At which pressure does the density of HfPdWSi (Pmmm) reach 13.4 g/cm³, within 0.1 g/cm³? We answer this with PBE calculations in VASP. The available settings are 0, 2.5, 5 and 10 GPa, and no others can be used for a run.

We start at 0 GPa and obtain 12.8 g/cm³. At this point the value is too low. Recall that pressure raises the density. Following this, we move to 2.5 GPa, which gives 13.0 g/cm³. Right direction, not yet far enough. Going on to 10 GPa gives 13.4 g/cm³. With this, we are within the tolerance of the target, and no further runs are needed.